A search over crystals that contain lead for a chosen longitudinal speed of sound

Our goal is a crystal with a longitudinal speed of sound of 3.29 km/s, within 0.10 km/s, among 12 crystals that contain lead. With PET-OMat-S in UPET 0.3.1, we calculate one candidate at a time until we find one.

Earlier calculations already give the mean nearest-neighbour distance for each candidate, as listed in the following table.

```
candidate   structure  mean nearest-neighbour distance (Å)
ZrFe2PbO6          R3                                2.056
Ba4Sn3PbS8         P1                                2.778
Si4PbC5            Cm                                1.920
TiPbN2           R-3m                                2.266
Mg3PbSe4        Pm-3m                                2.875
Fe2SnPbO6          R3                                2.052
Cd5PbS6            Cm                                2.586
HgPbTeSe         P3m1                                2.850
Ge3Pb           P-6m2                                2.558
Pb4SeS3         Pm-3m                                3.032
La2Sn5Pb         Pmmm                                3.391
Nb6SnPb          Pm-3                                2.723
```

Earlier results for crystals that contain lead show that those with a larger mean nearest-neighbour distance mostly have a lower longitudinal speed of sound, and we use this to guide the choice of candidates.

The first candidate is ZrFe2PbO6, and the calculation gives 5.48 km/s. Too high. A crystal with a larger mean nearest-neighbour distance should bring us closer, so we try Nb6SnPb with 2.723 Å, which gives 4.11 km/s. A straight line through the last two results puts the target at a mean nearest-neighbour distance of about 3.122 Å. Nearest remaining: Pb4SeS3 (3.032 Å), which gives 3.30 km/s. This is the crystal we wanted, found after three runs.